For Zn2Cd2HgS5 (Cm), the share of S replaced by Se required for a volume per atom of 26.608 Å³ within 0.200 Å³ is located by successive PBE runs in VASP. Calculations are available only at the following settings: 0, 20, 60, 80 and 100 %.

The first setting, 100 %, yields 27.335 Å³. An extreme setting was tried first. Its result was too high, which leaves only the settings on one side of it. Of these, 60 % is run next and gives 25.761 Å³. Taking the last two results as linear gives about 82 % for the target. The nearest available setting is 80 %, with 26.525 Å³. This lies within the tolerance, and the search ends.